Which of 13 crystals that contain titanium has a density of 5.593 g/cm³, within 0.200 g/cm³? The density is calculated with PBE in the unnamed plane-wave code, one candidate at a time. Each candidate's mean atomic mass is already available. The table shows it:

```
candidate,structure,mean atomic mass (u)
TiTaV2C4,P2/m,47
TiFe2SnH2,Amm2,47
Zr4HfTiN6,Cm,56
TiWSi2Ge2,Amm2,72
Ti2SiO6,C2,24
TiTaAlC,P-6m2,67
Ba3Ti2TaO9,P4/mmm,56
TiAlBi2O6,P4/mmm,59
Sr2TiRuO6,I4/m,42
CaLiTiH6,F-43m,11
Sr2ZrTiO6,P4mm,41
HfTi2Ta2NbN6,Pmm2,68
LiTi2S4,spinel,33
```

Earlier work on crystals that contain titanium links mean atomic mass to density. A higher mean atomic mass mostly comes with a higher density. The choice of candidates follows this.

First comes Ba3Ti2TaO9. The calculated density is 6.870 g/cm³. Above target. We move to a lower mean atomic mass and calculate TiTaV2C4, at 47 u. This gives 7.980 g/cm³. Contrary to the rule of thumb, TiTaV2C4 moved the result away from the target. The mean atomic mass does not account for everything. More candidates follow. Since the result is too high, the next choice is LiTi2S4, with a lower mean atomic mass of 33 u. The calculation gives 2.923 g/cm³. A straight line through the two latest results hits the target at a mean atomic mass of roughly 40 u. The best match left is Sr2ZrTiO6 with 41 u. Its value is 5.039 g/cm³. A straight line through the last two results puts the target at a mean atomic mass of about 43 u. Of the remaining candidates, Sr2TiRuO6 comes nearest, at 42 u. It gives 5.693 g/cm³. Its result lies within the tolerance of the target value, 5.593 g/cm³. This crystal is the one sought.